**Search over pressure for a target minimum direct gap in KCl (rock salt)**

At which pressure does the minimum direct gap of KCl (rock salt) come to 6.87 eV, within 0.05 eV? We answer this with r2SCAN+D3(BJ) runs in GPAW 26.7.0. The only settings we can calculate are 0, 2, 4 and 8 GPa.

Starting point 0 GPa. Result: 5.94 eV. At the extreme setting tried first, the value is too low, so only one direction is open. The next run takes 2 GPa and returns 6.25 eV. The value moves toward the target but does not reach it, so we go further to 4 GPa: 6.49 eV. We fit a straight line to the last two runs, which hits the target near 7.2 GPa. The run at 8 GPa, closest to that, gives 6.89 eV. That is within the tolerance. The search takes four runs in total.